Among 12 crystals that contain aluminium, a crystal with a formation energy of -0.354 eV/atom, within 0.070 eV/atom, is sought. Candidates are calculated one after the other with PBE in VASP.

For each candidate, the volume per atom has been determined in earlier calculations. These values are collected in the table below.

| candidate | volume per atom (Å³) |
|---|---|
| Al4GaSb5 (Cm) | 30.21 |
| Mn6AlGe (P4/mmm) | 12.13 |
| AlTlBi2 (P4/mmm) | 29.24 |
| YAl2Ge2 (P-3m1) | 21.03 |
| SrCaAl7Ge (P4mm) | 21.71 |
| Ti2AlGa (Pmmm) | 15.95 |
| AlIn5WO12 (P1) | 12.32 |
| Al4Ni2AgRu (R-3m) | 13.55 |
| YSc6AlN8 (C2/m) | 11.63 |
| TbAl3Ni (Pnma) | 17.62 |
| AlGa2As3 (Cm) | 23.68 |
| TaNbAl2Pb4O12 (I4/mmm) | 12.55 |

In choosing candidates, use is made of earlier results for crystals that contain aluminium, in which a higher formation energy was mostly found where the volume per atom was larger.

A first calculation was made for YSc6AlN8, giving -1.725 eV/atom.

The value is too low. The search moves to a larger volume per atom. For AlGa2As3, with 23.68 Å³, the result is -0.391 eV/atom.

With this result, the crystal sought is identified, and the search is stopped.